Among 9 crystals of space group Fm-3m, we search for one with a minimum direct gap of 2.9 eV within 0.1 eV, calculating each candidate separately with rSCAN in GPAW.

The table below lists the volume per atom of every candidate, taken from earlier calculations.

| candidate | volume per atom (Å³) |
|---|---|
| Ba2MgWO6 | 13.39 |
| Na2TeBr6 | 33.34 |
| TiSnF6 | 19.16 |
| Li3P | 13.14 |
| Li3Sb | 17.66 |
| Ba2MgTeO6 | 13.43 |
| Rb2TeBr6 | 35.39 |
| TiSnBr6 | 40.01 |
| TiSnCl6 | 33.75 |

The next candidate was chosen using a trend from earlier results for crystals of space group Fm-3m: a larger volume per atom mostly goes with a smaller minimum direct gap. The first calculation, for TiSnBr6, gives 1.5 eV. The result is below the target, so we choose a crystal with a smaller volume per atom, namely TiSnF6 (19.16 Å³). It gives 2.6 eV. The last two results give a linear estimate of about 13.47 Å³ for the volume per atom. Among the candidates left, Ba2MgTeO6 is closest with 13.43 Å³, and its result is 3.0 eV. This crystal meets the target within the tolerance, which ended the search after three runs.